# Matching a required formation energy within a set of crystals that contain vanadium

The task is to find which of 10 crystals that contain vanadium has a formation energy of -0.372 eV/atom, within 0.060 eV/atom. The formation energy is calculated with PBEsol in Quantum ESPRESSO 7.5, one candidate at a time. We begin from the volume per atom of the candidates, available from earlier calculations and listed below.

| candidate | structure | volume per atom (Å³) |
|---|---|---|
| V12FeCoNi2 | Fm-3 | 12.143 |
| VCo3Si3Ge | R3 | 11.597 |
| HfTi2VO8 | Imm2 | 10.694 |
| VNiPt | Imm2 | 12.639 |
| V3WSi2C2 | P3m1 | 11.461 |
| ZrHfV2Re2 | Imm2 | 16.361 |
| HfTaVN3 | P3m1 | 10.119 |
| V2InAgO6 | P4/mmm | 10.636 |
| VMoN2 | P4/mmm | 9.263 |
| Sc2V | P-6m2 | 19.035 |

For crystals that contain vanadium, previous results indicate that the volume per atom and the formation energy tend to rise together, those with a larger volume per atom mostly having a higher formation energy. We use this to pick candidates. First we calculate Sc2V, which gives 0.258 eV/atom. The result lies above the target. We therefore turn to a crystal with a smaller volume per atom, namely VNiPt (12.639 Å³), and obtain -0.455 eV/atom. Too low. Following the rule of thumb, we choose ZrHfV2Re2, whose volume per atom of 16.361 Å³ is larger, and find -0.386 eV/atom. Since the result is within the tolerance, the search has found its crystal.